### Finding the right pressure for a chosen volume per atom in Co3PtSi2Ge2 (Pm)

We look for the pressure that gives Co3PtSi2Ge2 (Pm) a volume per atom of 12.08 Å³, within 0.03 Å³. Each run is an LDA calculation in VASP 6.6.1. Runs were possible at a fixed set of settings only. These were 0, 3, 6 and 12 GPa.

The first run is at 0 GPa. It gives 12.72 Å³.

It is known that pressure lowers the volume per atom. With the value too high, the search turns to 3 GPa. The result there is 12.54 Å³.

Draw a straight line through the last two points. It reaches the target near 10.7 GPa. At 12 GPa, the nearest option, the result is 12.07 Å³.

The value is within the tolerance. No further runs are needed.